Which of 8 crystals that contain ruthenium has a density of 9.0 g/cm³, within 0.1 g/cm³, is examined here with r2SCAN+rVV10 in the unnamed plane-wave code, the density being calculated for one candidate at a time. Known values of the mean atomic mass for the candidates are collected in the following table.

| candidate | structure | mean atomic mass (u) |
|---|---|---|
| RuAs2 | Pnnm | 84 |
| RuP2 | Pnnm | 54 |
| PdRuO2 | R-3m | 60 |
| Al3NiCuRu | Cmcm | 51 |
| RuSb2 | Pnnm | 115 |
| VRu2WO8 | Cmmm | 47 |
| Ni3RuSi4 | R3 | 49 |
| MnRu | CsCl type | 78 |

Among crystals that contain ruthenium, a higher mean atomic mass has been found in earlier results to go mostly with a higher density, and the selection was guided accordingly.

The first crystal examined is RuAs2, and its density is 8.3 g/cm³. This result is too low, so a crystal with a higher mean atomic mass is taken next: RuSb2, with a mean atomic mass of 115 u. It gives 9.0 g/cm³. The target of 9.0 g/cm³ is reached within the tolerance, and the search was completed after two runs with this crystal.